Which strain along [001] under uniaxial stress gives Ba3SrZr2O8 (Amm2) a band gap of 3.57 eV, to within 0.01 eV? We find out by calculating with r2SCAN in VASP. Here the calculations cover -1.5, 0, +1.5 and +3 % and no other settings.

Running first at 0 %, we get 3.66 eV. That is too high, and one run doesn't tell us which way to go, so we try +1.5 % next, which gives 3.74 eV. The linear estimate from the last two runs puts the target at about -1.7 %. So we go to -1.5 %, the nearest setting we have, which gives 3.57 eV. We now hit 3.57 eV within the tolerance, which finishes the search after three runs.